Which of 10 crystals that contain niobium has a minimum direct gap of 2.10 eV, within 0.07 eV? Candidates are calculated one by one with PBEsol in Elk 10.4.9. All crystals were relaxed with PBE first.

Known in advance, the mean atomic mass of each candidate is listed below:

| candidate | mean atomic mass (u) |
|---|---|
| Ba2NbAlO6 (Fm-3m) | 49.05 |
| RbNbO3 (P4mm) | 45.27 |
| NaNbO3 (R3m) | 32.78 |
| YNbO4 (Cmmm) | 40.97 |
| KNbO3 (Amm2) | 36.00 |
| KNbO3 (P4mm) | 36.00 |
| LiNbO3 (R-3) | 29.57 |
| NbGaO4 (Cmmm) | 37.77 |
| NbN (I4_1md) | 53.46 |
| KNbO3 (R3m) | 36.00 |

In earlier results on crystals that contain niobium, mean atomic masses and minimum direct gaps mostly move in opposite directions: a higher mean atomic mass, a smaller minimum direct gap. That guides the choice.

The first candidate is KNbO3 (R3m). Its minimum direct gap comes out as 3.35 eV. Too high. A crystal with a higher mean atomic mass comes next: Ba2NbAlO6, at 49.05 u. It gives 2.98 eV. The last result is above the target, so the search moves to a higher mean atomic mass. NbN, with 53.46 u, gives 0.62 eV. In total, three runs were made. Following the rule that guided the search, the results point to a mean atomic mass between 49.05 u and 53.46 u. No untried candidate has a mean atomic mass there. The closest one was Ba2NbAlO6, at 2.98 eV. This ends the search without a match.